Using VASP 6.6.1 with LDA, we change the biaxial strain in the (0001) plane for Mg2ZnO3 (P-3m1) until its band gap lies within 0.010 eV of 3.254 eV. Only -1.2, 0, +1.2 and +2.4 % are available as settings for the runs.

At 0 %, the first result is 3.344 eV. Since one run cannot tell which way lowers the value, the next run is at +2.4 %, giving 3.150 eV.

A straight line through the last two results points to roughly +1.1 %. We take +1.2 %, the nearest setting available, and get 3.249 eV. That meets the target 3.254 eV within the tolerance. Search complete after three runs.